At which share of Ag replaced by Pt does Ag (fcc) have a lattice parameter a of 3.9681 Å, to within 0.0060 Å? Calculations with rev-vdW-DF2 in CP2K are used to answer this. The available settings are 0, 25, 75 and 100 %, and runs at settings in between are not possible.

The first run, at 100 %, gives 3.9548 Å. Too low at the extreme setting means the remaining settings are all on one side. The next run uses 25 % and returns 4.0796 Å. The results at 25 % and 100 % lie on either side of the target. A run at 75 %, between them, gives 3.9837 Å. No available setting gives a result within the tolerance. The target 3.9681 Å falls between the results for 75 % and 100 %, two neighbours, and 100 % comes closest at 3.9548 Å. Interpolating in a straight line gives about 88 %.